We sought the strain along [001] under uniaxial stress at which the transverse strain of Pd2SiGe (Pmc2_1) reached 0.7 % to within 0.1 %, using PBEsol calculations in VASP 6.6.1. The search was limited to the settings for which runs were possible, namely -2, -1, +1 and +2 %.

We started at +2 %, which gave -0.8 %. Because a crystal that is stretched in one direction usually shrinks across it, and the value so far was too low, we moved to +1 %. It gave -0.4 %. A linear estimate from the last two runs put the target near -1.8 %, so we ran at -2 %, the closest setting available. It gave 0.7 %. This met the target of 0.7 % within the tolerance after three runs in total.